**A crystal with a chosen minimum direct gap among crystals that contain tungsten**

Task: among 11 crystals that contain tungsten, find one with a minimum direct gap of 1.367 eV, within 0.030 eV. Method: LDA. Program: GPAW 26.7.0. One candidate per run. Before these calculations, the structures had been relaxed with r2SCAN+D3(BJ).

For every candidate, the mean atomic mass is known in advance. It is listed below.

| candidate | structure | mean atomic mass (u) |
|---|---|---|
| WSeS | P-3m1 | 98 |
| Cu2WS4 | I-42m | 63 |
| W4Se5S3 | Pm | 102 |
| WSe2 | P6_3/mmc | 114 |
| WMoTe2Se2 | P-6m2 | 115 |
| WMoSe4 | Cm | 99 |
| W2SeS3 | P3m1 | 90 |
| WS3 | P4/ncc | 70 |
| WMoSe4 | Pmma | 99 |
| W3MoTe2Se6 | Pmm2 | 115 |
| WMoSe2S2 | P3m1 | 84 |

Earlier data on crystals that contain tungsten: mean atomic mass and minimum direct gap mostly move in opposite directions. So a higher mean atomic mass points to a smaller minimum direct gap. This guides the selection. First candidate: WMoTe2Se2. Its minimum direct gap comes out at 0.731 eV. This is too low. The next choice is WMoSe2S2, whose mean atomic mass is lower, at 84 u. It gives 1.379 eV. It matches 1.367 eV within the tolerance. The search ends with this crystal.